Which of the crystals of four elements has the required minimum direct gap

Target: a minimum direct gap of 1.3 eV, within 0.1 eV, among 9 crystals of four elements. Candidates were calculated one by one with EV93 in VASP. All structures were relaxed with HSE06 before these calculations. For all candidates the mean atomic mass is already available:

```
candidate	structure	mean atomic mass (u)
ZnGa4As4S	R3m	67.6
In2CdSiO6	R-3	46.6
Sc4ZnAs4S	R3m	57.7
Lu2CdSiO6	R-3	58.6
La2CdSiO6	R-3	51.4
Mg2InCuS4	I-42m	44.4
Al2CuAgTe4	P1	92.0
Y2CdSiO6	R-3	41.4
ZnAl4As4S	R3m	50.5
```

For crystals of four elements, earlier results show that a higher mean atomic mass mostly goes with a smaller minimum direct gap. The choice of candidate follows this.

The search starts with Al2CuAgTe4, giving 0.3 eV. The value is too low, so the next candidate, ZnGa4As4S, has a lower mean atomic mass (67.6 u). It yields 1.1 eV. From the last two runs, a linear estimate points to a mean atomic mass of about 61.5 u. Lu2CdSiO6, with 58.6 u, is closest among the rest and yields 4.1 eV. The search ends without a match. Judging by the results so far and the rule that guided the search, the crystal sought should have a mean atomic mass between 58.6 u and 67.6 u, but none of the untried candidates falls within that range. The closest result was that of ZnGa4As4S, at 1.1 eV.